The minimum direct gap across crystals of space group R3m and the search for a target value

We search 8 crystals of space group R3m for a minimum direct gap of 0.8 eV. The tolerance is 0.1 eV. Candidates are calculated one at a time with PBE0 in VASP 6.6.1. Before these calculations, all structures had been relaxed with PBEsol.

The table gives the known mean atomic mass of each candidate:

<table>
<tr><th>candidate</th><th>mean atomic mass (u)</th></tr>
<tr><td>AlIn4P5</td><td>64.1</td></tr>
<tr><td>B2PN</td><td>16.7</td></tr>
<tr><td>GaInP2</td><td>61.6</td></tr>
<tr><td>ScZnGaO4</td><td>34.9</td></tr>
<tr><td>GaInSb2</td><td>107.0</td></tr>
<tr><td>ZrTiSn2O6</td><td>47.3</td></tr>
<tr><td>Zn5Se2S3</td><td>58.1</td></tr>
<tr><td>ZnCdTeSe</td><td>96.1</td></tr>
</table>

For crystals of space group R3m, mean atomic mass and minimum direct gap tend to move in opposite directions. A higher mean atomic mass mostly means a smaller minimum direct gap. This trend steers the search. We start with ZrTiSn2O6. The result is 4.0 eV. Above the target, so we move to a higher mean atomic mass. ZnCdTeSe (96.1 u) yields 2.3 eV. We are above the target. We pick a crystal with a higher mean atomic mass. That is GaInSb2, with 107.0 u, and it gives 0.8 eV. The target was 0.8 eV. This crystal meets it, so the search stops here.